# Selecting from films that contain antimony by electron affinity

Task: among 8 films that contain antimony, find one whose electron affinity is 4.525 eV, within 0.030 eV. Candidates are computed one after another. We use LAK in VASP. A separate relaxation with r2SCAN gave the crystal structures. The table gives the band gap for each candidate. These values come from earlier calculations.

| candidate | crystal structure | film | band gap (eV) |
|---|---|---|---|
| Ge2BiSbTe5(010) | Cm | 12.1 Å | 0.689 |
| Al4GaSb5(100) | Imm2 | 8.7 Å | 1.108 |
| Al2Ga3InSb6(010) | Cm | 6.6 Å | 0.342 |
| AlSb(11-20) | wurtzite | 4.4 Å | 1.815 |
| GaSb(10-10) | wurtzite | 7.5 Å | 0.804 |
| Al2GaSb3(010) | Imm2 | 6.5 Å | 0.402 |
| InSb(110) | zinc blende | 9.2 Å | 1.057 |
| AlGa2Sb2As(100) | Imm2 | 8.6 Å | 0.889 |

The choice rests on earlier results for films that contain antimony. There, a larger band gap mostly comes with a smaller electron affinity. The search begins with InSb(110). It gives 3.680 eV. The value is too low. We choose Al2Ga3InSb6(010), whose band gap is smaller, at 0.342 eV. It returns 4.527 eV. This crystal meets the target of 4.525 eV. The search stops here.